We look among 11 crystals of four elements for one whose minimum optical phonon frequency is 26.2 cm⁻¹, to within 6.0 cm⁻¹. Each candidate is calculated separately with PBEsol in the unnamed code.

The table lists the bulk modulus of every candidate, taken from earlier calculations.

```
candidate	bulk modulus (GPa)
Al5AgWMo (P4/mmm)	154.97
LiScCo4Se8 (F-43m)	82.26
BeAl2SiN4 (I-42m)	210.27
TiNbAl5W (P4/mmm)	138.50
V2WCN2 (P3m1)	364.13
K2ZnCdP2 (P-6m2)	36.23
ZnCd5Se3S3 (P3m1)	58.11
Ba2TiPbO6 (Amm2)	111.43
Mg2AlAuTe4 (I-42m)	44.84
Sr2CdSe2F2 (P-4m2)	54.70
Cu3AsSe3S (R3m)	75.27
```

Earlier results for crystals of four elements show that those with a higher bulk modulus mostly have a higher minimum optical phonon frequency. That guides the choice here.

Starting with Al5AgWMo, we get a minimum optical phonon frequency of 62.5 cm⁻¹.

The result is above the target, so we move to a lower bulk modulus. Ba2TiPbO6 has 111.43 GPa and gives 75.8 cm⁻¹.

That is further off, although the bulk modulus of Ba2TiPbO6 pointed the other way. So the bulk modulus is only a guide. The search continues. Since that is too high, we pick a crystal with a lower bulk modulus, namely ZnCd5Se3S3 at 58.11 GPa. It gives 23.4 cm⁻¹.

That settles it. This crystal is the one looked for.